# Screening crystals of the CsCl type for a target lattice parameter a

We look for a crystal among 13 crystals of the CsCl type whose lattice parameter a is 2.800 Å, to within 0.050 Å. Each candidate is calculated in turn with PBE+D4, using the unnamed plane-wave code. The following table lists the candidates together with their known mean atomic mass.

| candidate | mean atomic mass (u) |
|---|---|
| TiCo | 53 |
| LiH | 4 |
| TlI | 166 |
| PdIn | 111 |
| CoAl | 43 |
| IrAl | 110 |
| LiCl | 21 |
| PbTe | 167 |
| AlNi | 43 |
| RhAl | 65 |
| TlCl | 120 |
| TiRu | 74 |
| RuAl | 64 |

Earlier results for crystals of the CsCl type show that those with a higher mean atomic mass mostly have a larger lattice parameter a. This guides the choice of the next candidate.

For TiRu, the first crystal calculated, the result is 3.063 Å.

To bring the value down, we go to a lower mean atomic mass. The candidate CoAl, at 43 u, gives 2.823 Å.

This is within the tolerance: CoAl has a value of 2.823 Å.